Exercise: at which thickness of a film with (100) faces does the density of states near the Fermi level of IrMo (Pmma) reach 0.73 states/eV per atom, within 0.02 states/eV per atom? We answer this with calculations using r2SCAN+rVV10 in VASP. Structure relaxation was done earlier, with PBE. The runs can be done at 6.7, 8.9, 11.1 and 13.4 Å. No other settings are possible.

Start with 8.9 Å. The calculation returns 0.84 states/eV per atom. Too high. With one point we cannot tell which way to move. So we try 6.7 Å. The result is 1.10 states/eV per atom. The value moved away from the target. We therefore try 11.1 Å instead. It gives 0.82 states/eV per atom. This is closer, but the target is not yet reached. We go further, to 13.4 Å. There we get 0.73 states/eV per atom. This is within the tolerance, so the search ends.

Here are the runs from this exercise, listed in the order they were made.

```
thickness (Å)  DOS within 0.2 eV of the Fermi level (states/eV per atom)
8.9                                                                 0.84
6.7                                                                 1.10
11.1                                                                0.82
13.4                                                                0.73
```